Which of 15 crystals of space group I4_1/amd has a band gap of 2.091 eV, within 0.100 eV? We calculate the band gap with r2SCAN in VASP, one candidate at a time.

For each candidate, the mean nearest-neighbour distance is already known from earlier calculations:

| candidate | mean nearest-neighbour distance (Å) |
|---|---|
| AuO2 | 2.0162 |
| CaCrO4 | 1.7764 |
| ZrSe2 | 2.6664 |
| Al2Ni | 2.4774 |
| ZrS2 | 2.5430 |
| YVSe4 | 2.3704 |
| LiSbSe2 | 2.8286 |
| InAgSe2 | 2.7590 |
| LiInS2 | 2.5717 |
| HfSiS4 | 2.2008 |
| LiInO2 | 2.1710 |
| LiLuO2 | 2.1958 |
| LiInSe2 | 2.6966 |
| SrGa2 | 2.8243 |
| LuVO4 | 1.8003 |

To choose among the candidates, the search uses what earlier results show for crystals of space group I4_1/amd, namely that a larger mean nearest-neighbour distance mostly comes with a smaller band gap. The search starts with ZrSe2, whose band gap comes out as 0.224 eV. This is too low, so the next candidate has a smaller mean nearest-neighbour distance: HfSiS4, with 2.2008 Å. It gives 2.057 eV. This crystal is therefore the one the search looks for.